## Setting the linear thermal expansion coefficient at 300 K of YZn (CsCl type) by adjusting the pressure

Using PBEsol in VASP, we look for the pressure that brings the linear thermal expansion coefficient at 300 K of YZn (CsCl type) to 11.8 ×10⁻⁶/K, within 0.1 ×10⁻⁶/K. Any answer must be taken from the settings that can actually be run, which are 0, 0.5, 1 and 2 GPa.

Starting at 2 GPa, the result is 11.0 ×10⁻⁶/K. The first setting tried sits at the edge of the range, and the result was too low. Only settings on one side are left to try. 1 GPa comes next and yields 11.3 ×10⁻⁶/K. The result moved towards the target without reaching it, so 0.5 GPa, further along, is next. It yields 11.8 ×10⁻⁶/K. That is within the tolerance, and the search is complete.